This search aims to identify, among 10 crystals that contain magnesium, one whose elastic constant C11 equals 208.0 GPa within 5.0 GPa. The elastic constant C11 of each candidate is computed individually with SevenNet-0 in SevenNet.

For each candidate, the formation energy has already been calculated. The values are as follows.

\begin{tabular}{lrr}
\hline
candidate & structure & formation energy (eV/atom) \\
\hline
MgHgO2 & R-3m & -1.51 \\
Mg2GaCuS4 & I-42m & -0.98 \\
MgSc4ZnO8 & F-43m & -3.13 \\
KMg4AsO3 & P-6m2 & -1.69 \\
MgPbSeS & R3m & -0.90 \\
MgCu2SiO4 & P-3m1 & -1.38 \\
Ba3Mg2HgB3O9F3 & R3 & -2.73 \\
MgAg4Sn & F-43m & -0.05 \\
Mg2Sc3GaO8 & R-3m & -3.01 \\
Mg4SiGeO8 & I-4 & -2.57 \\
\hline
\end{tabular}

The choice of the next candidate is guided by earlier results for crystals that contain magnesium, in which a higher formation energy is mostly accompanied by a lower elastic constant C11.

The first candidate is MgPbSeS, with a calculated elastic constant C11 of 83.7 GPa.

As the value is too low, a candidate with a lower formation energy is selected, namely MgSc4ZnO8, with −3.13 eV/atom. Its result is 205.3 GPa.

The result matches the target of 208.0 GPa within the tolerance, so this crystal is the one sought, found after two runs.